### Finding the share of Ge replaced by Sn at which SiGe3O8 (P2/m) reaches a target formation energy

The task is to bring the formation energy of SiGe3O8 (P2/m) to -1.9456 eV/atom, within 0.0040 eV/atom, by changing the share of Ge replaced by Sn. Each run is a PBEsol calculation in Quantum ESPRESSO. We can only run the calculation at 0, 33.3, 66.7 and 100 %. No other settings are available.

Our first calculation is at 0 %. It yields -2.0033 eV/atom. The first run already sat at an end of the range and came out too low. So the search can only move in one direction. We try 66.7 % next. It gives -1.9230 eV/atom. By a straight line through the last two runs, the target lies near 48 %. The nearest setting is 33.3 %. It yields -1.9479 eV/atom. The value matches -1.9456 eV/atom within the tolerance, and no further run is needed.